The question is which of 12 crystals that contain indium has an effective hole mass of 0.22 mₑ, within 0.03 mₑ. We calculate the effective hole mass with PBEsol in VASP, one candidate at a time. The table below lists the band gap of each candidate, taken from earlier calculations.

| candidate | band gap (eV) |
|---|---|
| YInCd2O5 (P6_3/mmc) | 0.97 |
| Al3In2Sb2As3 (Cm) | 0.58 |
| AlGaInP3 (Pmm2) | 1.21 |
| Sc2AlInSe6 (R3) | 0.68 |
| YAl2InN4 (Pmmm) | 0.93 |
| YSc4InN6 (C2/m) | 0.71 |
| Sc5GaInN7 (Cm) | 0.68 |
| Al6GaInN8 (Pm) | 2.45 |
| GaInCdTe4 (P222) | 0.59 |
| GaIn4P5 (R3m) | 0.47 |
| YSc3AlInN6 (Cm) | 0.80 |
| InAlSb2 (F-43m) | 0.47 |

For crystals that contain indium, previous results suggest that the band gap and the effective hole mass tend to rise together: a larger band gap mostly means a larger effective hole mass. The search makes use of this.

The first candidate is Sc2AlInSe6, and its effective hole mass comes out as 0.74 mₑ.

Since the value is too high, we picked GaIn4P5, which has a smaller band gap of 0.47 eV. The result is 0.13 mₑ.

This falls short of the target. A candidate with a larger band gap is needed, and Al3In2Sb2As3, with a band gap of 0.58 eV, gives 0.11 mₑ.

Against the rule of thumb, Al3In2Sb2As3 takes us further from the target. Clearly the band gap is not the only factor. Since the value is too low, we picked GaInCdTe4, which has a larger band gap of 0.59 eV. The result is 0.20 mₑ.

This is within the tolerance, so this crystal is the one sought.